We search 10 crystals that contain barium for a mean nearest-neighbour distance of 2.1766 Å, within 0.0100 Å, calculating one candidate at a time with MACE-MPA-0+D3(BJ) in MACE 0.3.16.

The mean atomic mass is known for all candidates. The table collects it.

```
candidate       structure  mean atomic mass (u)
Ba2TiSnO6          P4/mmm                  53.7
Ba2TiSnO6           Fm-3m                  53.7
BaSrCu4O4           I-4m2                  54.3
BaTiAl2O6             R32                  33.5
BaClF              P4/nmm                  63.9
Ba3HfSn2O9          P-3m1                  64.8
Ba2Sr2Zr3HfO12        P-1                  54.7
Ba2HfPbO6          P4/mmm                  75.6
Ba2Ti3PbO9          P-3m1                  51.3
Ba2ZnB2O6            R-3m                  41.6
```

Earlier results for crystals that contain barium show that those with a higher mean atomic mass mostly have a larger mean nearest-neighbour distance. We use this to guide the choice.

We start with BaTiAl2O6, whose mean nearest-neighbour distance comes out at 1.9273 Å. The result falls short, so we pick Ba2ZnB2O6, whose mean atomic mass is higher at 41.6 u. We obtain 1.7130 Å. The value for Ba2ZnB2O6 departs from the target, against expectation. We keep in mind that the mean atomic mass is only a guide, and go on. We need a higher value, so we choose BaClF, with a higher mean atomic mass of 63.9 u. Its result is 2.8527 Å. Joining the last two results with a straight line, we expect the target near a mean atomic mass of 50.7 u. The nearest candidate left is Ba2Ti3PbO9, with 51.3 u. It yields 2.1560 Å. We need a higher value, so we choose Ba2TiSnO6 (P4/mmm), with a higher mean atomic mass of 53.7 u. Its result is 2.1744 Å. With this crystal the search is complete after five runs, since it is the one we are looking for.